# Biaxial strain in the (0001) plane needed for a chosen density in WSeS (P-3m1)

Goal: find the biaxial strain in the (0001) plane that gives WSeS (P-3m1) a density of 9.230 g/cm³, to within 0.050 g/cm³. Each run is a GFN1-xTB calculation in tblite. Calculations exist for -1.5, 0, +1.5 and +3 % and for no other settings.

A first calculation at 0 % returns 9.093 g/cm³. The value so far is too low. Since stretching a crystal usually lowers its density, the next setting is −1.5 %. It gives 9.328 g/cm³. No setting meets the target. −1.5 % and 0 % are neighbours, and the target of 9.230 g/cm³ lies between their results. Neither is within the tolerance. The closest is −1.5 %, with 9.328 g/cm³. A straight line between the two reaches 9.230 g/cm³ at about −0.9 %.